# Locating the share of Cd replaced by Mg at which CdO (zinc blende) reaches a target density

Search over share of Cd replaced by Mg for CdO (zinc blende). Goal: density 2.833 g/cm³ ± 0.200 g/cm³. Each run uses PBE+D3(BJ) in VASP 6.6.1. The available settings are limited to 0, 25, 50, 75 and 100 %.

First run, at 25 %: 5.766 g/cm³.

Above target, direction not yet known. A second run at 50 % yields 4.981 g/cm³.

Not far enough yet. Continuing in the same direction to 100 %: 2.813 g/cm³.

This meets the target. Result: 100 %, 2.813 g/cm³, after three runs.